**Selecting from crystals that contain sodium by maximum zone-centre phonon frequency without LO shift**

The aim is to find which of 9 crystals that contain sodium has a maximum zone-centre phonon frequency without LO shift of 132 cm⁻¹, to within 20 cm⁻¹. The maximum zone-centre phonon frequency without LO shift is calculated for one candidate at a time with PET-OMat-S in UPET. For reference, the table below lists the volume per atom of every candidate from previous calculations.

| candidate | structure | volume per atom (Å³) |
|---|---|---|
| Na2Cu2WO6 | C2/m | 12.9 |
| Na3SrYSe4 | P-43m | 32.9 |
| Na4Zn2CS2 | P4/mmm | 19.3 |
| Na2GePbS4 | C2/m | 22.5 |
| Na2Be3S4 | P-6m2 | 20.4 |
| NaTl | Fd-3m | 28.0 |
| Na3NbSe4 | I-43m | 26.7 |
| Na6HS2Cl | C2 | 26.2 |
| Na6WGeO8 | P2 | 12.4 |

In earlier results for crystals that contain sodium, those with a larger volume per atom have mostly had a lower maximum zone-centre phonon frequency without LO shift. This trend, which holds for crystals that contain sodium, is used to guide the choice.

First, Na6WGeO8 is calculated: 750 cm⁻¹.

The result exceeds the target, so a crystal with a larger volume per atom is needed. NaTl, with 28.0 Å³, gives 145 cm⁻¹.

This crystal is therefore the one that was looked for, and no further candidates need checking.